### A target volume per atom in crystals of space group C2/m

Here's the question. We have 12 crystals of space group C2/m. Which one has a volume per atom of 15.6 Å³, within 0.6 Å³? We calculate the volume per atom with r2SCAN in VASP, one candidate at a time.

First, the mean atomic mass. We already have it for all of them:

| candidate | mean atomic mass (u) |
|---|---|
| Ta4WMo3N8 | 81.72 |
| ZrPtSn2Te8 | 128.71 |
| TiMo | 71.91 |
| NaN3 | 16.25 |
| NbGaO4 | 37.77 |
| Cd6Te2Se3S | 99.89 |
| SiGeSn2 | 84.53 |
| NbCuO3 | 40.89 |
| La2Si2O7 | 40.54 |
| YSc2In2N5 | 47.85 |
| Co2NiPdSi8 | 42.30 |
| W6Mo | 171.28 |

Here is a useful trend. Among crystals of space group C2/m, when the mean atomic mass is higher, the volume per atom is mostly larger too. Earlier results show this. We follow it.

Start with ZrPtSn2Te8. It comes out at 32.6 Å³. That's above the target. We go for a lower mean atomic mass: NaN3, with 16.25 u. Result: 13.8 Å³. From the last two points, a straight line gives a mean atomic mass of roughly 27.02 u. NbGaO4 is closest among the rest, at 37.77 u. We get 12.5 Å³. That's the wrong way for NbGaO4, even though the rule of thumb said otherwise. So the mean atomic mass isn't everything. The search goes on. Since the value is too low, YSc2In2N5 is tried next because of its higher mean atomic mass of 47.85 u. Its result is 12.6 Å³. That's below the target. We go for a higher mean atomic mass: TiMo, with 71.91 u. Result: 16.2 Å³. This crystal fits. The search ends here.